Searching crystals that contain nitrogen for a given Young's modulus

Target: a Young's modulus of 253.49 GPa, with a tolerance of 10.00 GPa, from a pool of 10 crystals that contain nitrogen. We calculate candidates one by one with PET-OMat-S in UPET 0.3.1.

Earlier calculations give the volume per atom of each candidate. The table below lists them.

```
candidate  structure  volume per atom (Å³)
HfNb3N4         C2/m                 11.11
TaNb5N6        P-62m                 10.90
GaInSbN          R3m                 22.41
RuWN2       P6_3/mmc                 10.20
ScInCo6N2     P4/mmm                 11.36
Al2InAsN2      I-4m2                 15.99
Ta3WN4          P2/m                 10.72
AlB3P2N2        P3m1                 10.08
GaIn5N6        P-6m2                 14.75
Ta2Nb2CN2      I-4m2                 12.26
```

The choice follows a trend seen for crystals that contain nitrogen. Earlier results show that a larger volume per atom mostly comes with a lower Young's modulus. We start with GaIn5N6: 143.80 GPa. Too low, which points to a smaller volume per atom. ScInCo6N2, at 11.36 Å³, gives 209.57 GPa. Below the target, so a smaller volume per atom is next: AlB3P2N2 with 10.08 Å³. Result: 246.56 GPa. That is close enough to 253.49 GPa. This crystal is the answer, and the search took three runs.